So, for Nb2AsP (Cc), we're looking for the biaxial strain in the (001) plane where the in-plane stress comes out at 5.8 GPa, within 0.6 GPa. Each run is a PBEsol calculation in VASP. Our options for the calculation are -1.6, -0.8, +0.8 and +1.6 %. Any answer has to be one of these.

At +0.8 %, the first calculation comes out at 2.6 GPa. With the value too low, and given that more stretching needs more tensile stress, the next setting to try is +1.6 %. It gives 5.5 GPa. Close enough to 5.8 GPa, and the search ends after two runs.